We seek a crystal with a bulk modulus of 306 GPa, within 8 GPa, among 10 crystals of space group P-3m1. Each candidate is calculated in turn with PET-MAD-S 1.6, using UPET.

Previous calculations have determined the volume per atom of all candidates. The table gives these results.

| candidate | volume per atom (Å³) |
|---|---|
| InAu3Ge4 | 20.8 |
| WMo2N3 | 10.0 |
| HfTaAlC | 15.3 |
| Ge2PbSe3 | 24.8 |
| Hf2MoN3 | 11.1 |
| Re2MoO9 | 13.3 |
| Ta2SnPbS4 | 21.6 |
| Cd6Te5Se | 27.3 |
| LiCu3Sn2 | 17.9 |
| Ag2AuSn | 19.4 |

Earlier work on crystals of space group P-3m1 links the volume per atom to the bulk modulus inversely. Where the volume per atom is larger, the bulk modulus mostly falls. This guides the selection. The first candidate is LiCu3Sn2. Its bulk modulus comes out as 71 GPa. The value falls short of the target, so the search moves to a smaller volume per atom. The next candidate, WMo2N3, has 10.0 Å³. It yields 308 GPa. This is the crystal that was looked for. No further candidate needs to be examined.